**A target effective electron mass among crystals that contain sulfur**

To find which of 12 crystals that contain sulfur has an effective electron mass of 0.68 mₑ within 0.03 mₑ, we run TASK calculations in GPAW 26.7.0, one candidate at a time. The crystal structures had been relaxed beforehand with PBEsol.

Earlier calculations give the minimum direct gap of each candidate, as listed below.

| candidate | minimum direct gap (eV) |
|---|---|
| MgHg2Te2S (Imm2) | 0.858 |
| KLaS2 (R-3m) | 4.213 |
| Cd2HgSeS2 (Imm2) | 1.534 |
| MgCd2SeS2 (Imm2) | 3.236 |
| RbLaS2 (R-3m) | 4.210 |
| CdHg2Te2S (Imm2) | 0.481 |
| Zn4Te2SeS (Amm2) | 2.255 |
| NaHS (Pmc2_1) | 5.474 |
| MgZn2S3 (P3m1) | 4.088 |
| AgHS (Pmc2_1) | 2.476 |
| MgCdSeS (P3m1) | 3.349 |
| CsLaS2 (R-3m) | 4.031 |

Earlier results for crystals that contain sulfur show that those with a larger minimum direct gap mostly have a larger effective electron mass, which helps guide the choice here. The first candidate is KLaS2, with an effective electron mass of 0.80 mₑ. That is too high, so we turn to a crystal with a smaller minimum direct gap: MgCd2SeS2, whose minimum direct gap is 3.236 eV. It gives 0.25 mₑ. A straight line through the last two results puts the target at a minimum direct gap of about 4.000 eV. Of the remaining candidates, CsLaS2 (4.031 eV) comes closest, and it gives 0.67 mₑ. It therefore matches the target of 0.68 mₑ, and the search is complete.